**Screening crystals of space group Imm2 for a prescribed longitudinal speed of sound**

A crystal with a longitudinal speed of sound of 4.48 km/s, within 0.20 km/s, is sought among 12 crystals of space group Imm2. One candidate at a time is calculated with PET-OMat-S+D3(BJ) in UPET. The table gives the known mean atomic mass for every candidate.

```
candidate  mean atomic mass (u)
CsInP2S6                     50
ScAlGaN3                     31
In3AsP2                      80
AgSi2P3                      43
B3AsP2                       28
Al3AsP2                      36
Cd4HgSe5                    105
In5AsP4                      77
Ga3AsP2                      58
Ga5AsP4                      55
Ge3Sn3N8                     49
Al5AsP4                      33
```

Among crystals of space group Imm2, a higher mean atomic mass mostly goes with a lower longitudinal speed of sound. This is known from earlier results. We use it to choose the next candidate.

Starting with ScAlGaN3, the result is 8.94 km/s. Since the value is too high, In3AsP2 is taken next for its higher mean atomic mass of 80 u. The result is 4.44 km/s. The result agrees with the target of 4.48 km/s within the tolerance. This crystal is the one looked for.